Picking a crystal by volume per atom from among crystals that contain scandium

The question here is which of 10 crystals that contain scandium has a volume per atom of 16.2 Å³, within 0.4 Å³. We calculate the volume per atom one candidate at a time with PET-OMAD-S in UPET 0.3.1. For every candidate we already know the mean atomic mass, listed below.

```
candidate           mean atomic mass (u)
ScVGaAs (Pmn2_1)                   60.14
Y2ScInN4 (P4mm)                    49.20
La4LuSc3Si4 (C2/m)                 81.48
ScGaCu2O4 (P-3m1)                  38.22
ScAlCu2 (Heusler)                  49.76
ScAl2N3 (Cmc2_1)                   23.49
Sc3InN4 (C2/m)                     38.21
YScGaAu (P-42m)                   100.14
YSc2In3N6 (P4mm)                   50.61
Ba2ScVN4 (P4mm)                    53.32
```

For crystals that contain scandium, earlier results suggest that a higher mean atomic mass mostly goes with a larger volume per atom. That tells us which candidate to try.

We begin with La4LuSc3Si4. The calculation gives 24.6 Å³. Too high. ScGaCu2O4, whose mean atomic mass is 38.22 u, is lower in mean atomic mass and gives 11.7 Å³. A straight line through the two latest results crosses the target at a mean atomic mass of about 53.31 u. So we pick Ba2ScVN4, with 53.32 u, and get 15.9 Å³. This result is close enough to 16.2 Å³, which makes it the crystal we were after.